This section describes a search among 11 crystals of four elements for a band gap of 2.6 eV (tolerance 0.1 eV). Candidates were calculated sequentially with r2SCAN in VASP.

Each candidate's mean nearest-neighbour distance is already known from earlier calculations, and the values are tabulated as follows.

```
candidate,mean nearest-neighbour distance (Å)
K2TaNbO6 (R3m),2.0968
MnCu2GeS4 (Pmn2_1),2.2742
Sn2Pb3Te4Se (R3m),3.1713
Hg5Te2Se2S (Imm2),2.6972
Al3Ga2InTe6 (Cm),2.8753
Lu3Al4InO12 (R3),1.9372
AlGa3Cd2S8 (C2),2.3116
Sr6BiPN2 (Fm-3m),2.7872
Mn2AlCo4Ge (P4/mmm),2.4529
B4Sb2AsP (P3m1),2.1017
PdPtPI (P3m1),2.5955
```

Earlier results for crystals of four elements show that those with a larger mean nearest-neighbour distance mostly have a smaller band gap, and this trend was used to guide the choice of candidates.

The first candidate is Hg5Te2Se2S, for which the band gap comes out at 0.0 eV. The result is under the target, so we moved to K2TaNbO6, a crystal with a smaller mean nearest-neighbour distance (2.0968 Å). Its value is 2.6 eV. This crystal is therefore the one sought, and the search ends here.